The aim of this part is to find the strain along [110] under uniaxial stress at which the uniaxial stress of Rb3K3Au2O2 (P-4m2) reaches -0.3 GPa, to within 0.1 GPa, using PBE calculations in VASP 6.6.1. Only the settings -2.4, -1.2, +1.2 and +2.4 % were available for the runs.

I started with a run at +2.4 %, which gives 0.6 GPa.

It is known that more stretching needs more tensile stress. As the current value was too high, this pointed towards -1.2 %, and that run returned -0.3 GPa.

This value is sufficiently close to the target, and so no further runs were needed.